Target: a density of 4.4 g/cm³ within 0.2 g/cm³. Candidates: 12 crystals of two elements. Calculations: PBEsol, GPAW 26.7.0, one at a time.

Candidates and their known mean atomic mass:

\begin{tabular}{lr}
\hline
candidate & mean atomic mass (u) \\
\hline
AlNi (CsCl type) & 42.8 \\
RhB (NiAs type) & 56.9 \\
Ga2Te3 (Cc) & 104.4 \\
CaAl2 (I4/mmm) & 31.3 \\
WMo (Cmmm) & 139.9 \\
SnO2 (I4/m) & 50.2 \\
Nb3Sn (Pm-3n) & 99.4 \\
YAg2 (I4/mmm) & 101.5 \\
Al5Ru (Amm2) & 39.3 \\
SiGe4 (Imma) & 63.7 \\
TiSi2 (fluorite) & 34.7 \\
TiO (WC type) & 31.9 \\
\hline
\end{tabular}

The choice is guided by earlier results for crystals of two elements, in which those with a higher mean atomic mass mostly also have a higher density.

1. Starting with TiSi2, the density comes out as 3.4 g/cm³.
2. Too low, so a crystal with a higher mean atomic mass is next: AlNi, with mean atomic mass 42.8 u. It gives 6.0 g/cm³.
3. Linear estimate from the last two results: mean atomic mass about 37.8 u. Closest remaining candidate: Al5Ru, at 39.3 u. Result: 4.4 g/cm³.

The target is 4.4 g/cm³, and this crystal meets it. Total: three runs.